The search seeks, among 12 crystals of space group Immm that contain oxygen, one with a band gap of 0.68 eV to within 0.10 eV, calculating each candidate in turn with PBE in the unnamed code. The table lists the volume per atom of each candidate as obtained in earlier calculations.

```json
[
  {"candidate": "TiSn3O8", "volume per atom (Å³)": 12.11},
  {"candidate": "LaHfO", "volume per atom (Å³)": 25.38},
  {"candidate": "Mg2ZnO3", "volume per atom (Å³)": 9.80},
  {"candidate": "MnSiO", "volume per atom (Å³)": 13.56},
  {"candidate": "Ti3SnO8", "volume per atom (Å³)": 11.14},
  {"candidate": "Al2O3", "volume per atom (Å³)": 9.21},
  {"candidate": "Mg3Zn2O5", "volume per atom (Å³)": 9.84},
  {"candidate": "SnO2", "volume per atom (Å³)": 11.34},
  {"candidate": "Cs2O2", "volume per atom (Å³)": 27.55},
  {"candidate": "BaZrO3", "volume per atom (Å³)": 16.94},
  {"candidate": "CaAlO", "volume per atom (Å³)": 22.14},
  {"candidate": "Na4AlO", "volume per atom (Å³)": 25.61}
]
```

For crystals of space group Immm that contain oxygen, earlier results indicate that the band gap mostly falls as the volume per atom rises: a larger volume per atom usually means a smaller band gap. This informs the selection.

1. For SnO2, the first candidate, the band gap comes out as 0.00 eV.
2. Too low, so the search turns to a smaller volume per atom, choosing Al2O3 (9.21 Å³), which gives 5.20 eV.
3. From the last two results, a linear estimate gives a volume per atom of about 11.06 Å³. The closest candidate left is Ti3SnO8 (11.14 Å³), which gives 1.71 eV.

The results so far and the search rule place the sought crystal at a volume per atom between 11.14 Å³ and 11.34 Å³, but none of the remaining candidates falls in this range. The closest result, 0.00 eV, was obtained for SnO2.